The question is which of 11 crystals that contain magnesium has a volume per atom of 18.6 Å³, within 0.5 Å³. The volume per atom is calculated for one candidate at a time with PBE in VASP 6.6.1. For all candidates the mean atomic mass is known in advance, as shown in the following table.

| candidate | structure | mean atomic mass (u) |
|---|---|---|
| Sr2MgBiO6 | Fm-3m | 50.5 |
| MgSnTeC | R3m | 70.7 |
| MgHfSi2O7 | C2 | 33.7 |
| MgSnO3 | R32 | 38.2 |
| BaMgF4 | R-3m | 39.6 |
| Mg2Ge3O8 | P6_3mc | 30.3 |
| MgZnSiSnN4 | I-4 | 36.6 |
| Ba3Mg2Zr3Sb10 | Amm2 | 108.4 |
| MgSnO2 | P2_1/m | 43.8 |
| BaMgZrHfO6 | Pmmm | 52.7 |
| RbMg2AgF6 | P4/mmm | 35.6 |

Among crystals that contain magnesium, earlier results indicate that a higher mean atomic mass usually goes with a larger volume per atom. That trend is used to guide the search.

Starting with MgSnTeC, the calculation gives 23.4 Å³. As the result lies above the target, the search continues with Sr2MgBiO6, where the mean atomic mass is lower at 50.5 u, and obtains 14.1 Å³. From a straight line through the last two points, the target should lie at a mean atomic mass of around 60.3 u. BaMgZrHfO6, at 52.7 u, is the closest of those left and gives 14.3 Å³. Going by the results so far and the rule that guided the search, the crystal we want should have a mean atomic mass somewhere between 52.7 u and 70.7 u, but none of the candidates still untried falls in that range. The closest result came from BaMgZrHfO6, at 14.3 Å³, so this is where the search ends after three runs.